## Selection of a crystal by elastic constant C13 from crystals of space group I-42m that contain tellurium

The target was an elastic constant C13 of 30.3 GPa, within 1.0 GPa, among 9 crystals of space group I-42m that contain tellurium. Each candidate was calculated separately with PBEsol in GPAW.

The formation energy of each candidate was known from earlier calculations and is listed in the table below.

```
candidate   formation energy (eV/atom)
NaAlCd2Te4                     −0.4819
AlCd2CuTe4                     −0.3276
LiAlCd2Te4                     −0.5197
AlCd2AuTe4                     −0.3090
In4GeBi2Te                     −0.0218
AlAgHg2Te4                     −0.2314
Na2CdSnTe4                     −0.4945
AlCd2AgTe4                     −0.3369
Cs2HgSnTe4                     −0.5794
```

Among crystals of space group I-42m that contain tellurium, a higher formation energy had mostly gone with a higher elastic constant C13 in earlier results, and the candidates were chosen accordingly.

The search started with In4GeBi2Te, for which the result was 31.6 GPa. This was too high, so a crystal with a lower formation energy came next: AlAgHg2Te4, with −0.2314 eV/atom. It gave 39.7 GPa. Against the rule of thumb, the result for AlAgHg2Te4 lay further from the target than before. The formation energy thus did not account for everything, and the search proceeded. Since the value was above the target, the search moved to a lower formation energy with AlCd2AgTe4, at −0.3369 eV/atom, which gave 39.5 GPa. Since the value was above the target, the search moved to a lower formation energy with NaAlCd2Te4, at −0.4819 eV/atom, which gave 30.1 GPa. This was the crystal that had been looked for, and the search ended.